Finding the strain along [11-20] under uniaxial stress that gives Ta2NbN3 (P3) a chosen volume per atom

We want to find the strain along [11-20] under uniaxial stress at which Ta2NbN3 (P3) has a volume per atom of 11.294 Å³, give or take 0.007 Å³. To get there we run r2SCAN calculations in VASP 6.6.1. Keep in mind that runs are possible only at -2.4, -1.6, -0.8 and 0 %, and at no other setting.

A first run at 0 % gives 11.426 Å³. The result is too high. It helps to recall that stretching a crystal usually gives it more volume. Following that, we try -0.8 %, which gives 11.382 Å³. A straight line through the two most recent points crosses the target at about -2.40 %. Running at the nearest setting, -2.4 %, gives 11.295 Å³. This result is close enough to the target of 11.294 Å³, which ends the search.